Which of 12 selenium-doped crystals reaches a change in volume per atom of 4.57 %, within 0.20 %? We answer by computing candidates in turn with MACE-MPA-0 in MACE 0.3.16. Previous calculations provide the distance to the site's neighbours for all candidates. The table below collects them.

```
candidate   crystal structure                      defect  mean distance to neighbours (Å)
Ga2In2As3P                R3m  Se-doped, cell of 32 atoms                            2.687
Al4P3N                  P-43m  Se-doped, cell of 32 atoms                            2.498
ZnCdHgS3                   Cm  Se-doped, cell of 36 atoms                            2.649
Cu4SnP10                  R3m  Se-doped, cell of 30 atoms                            2.414
InAlSb2                  P3m1  Se-doped, cell of 36 atoms                            2.728
MgZn3O4                  P3m1  Se-doped, cell of 32 atoms                            2.361
AlH6ClO4                 C2/c  Se-doped, cell of 48 atoms                            2.337
Al2InAsP2                P3m1  Se-doped, cell of 54 atoms                            2.632
Zr2S                CdI2 type  Se-doped, cell of 27 atoms                            2.666
GaInO3               P6_3/mmc  Se-doped, cell of 30 atoms                            2.481
Nb3Te                   Pm-3n  Se-doped, cell of 32 atoms                            2.950
Ga3AlN4                  P3m1  Se-doped, cell of 32 atoms                            2.301
```

In earlier results for selenium-doped crystals, a larger distance to the site's neighbours usually accompanies a smaller change in volume per atom. Candidates are chosen with this in mind.

We compute Se-doped Al4P3N first and obtain 0.53 %.

Since the value is below the target, we try Se-doped Ga3AlN4, with a smaller distance to the site's neighbours of 2.301 Å. This gives 4.62 %.

With this result inside the tolerance, the search identifies this crystal and stops.